For MnFe5 (P2/m), I look for the biaxial strain in the (010) plane at which the density comes to 8.469 g/cm³, within 0.010 g/cm³, using PBEsol in the unnamed plane-wave code. Keep in mind that the setup allows -1, -0.5, 0, +0.5 and +1 % and nothing else.

I start at 0 % and get 8.582 g/cm³.

At this point the result is too high, and stretching a crystal usually lowers its density. That points to +1 %, and the run there gives 8.474 g/cm³. This lies within the tolerance, so I stop the search.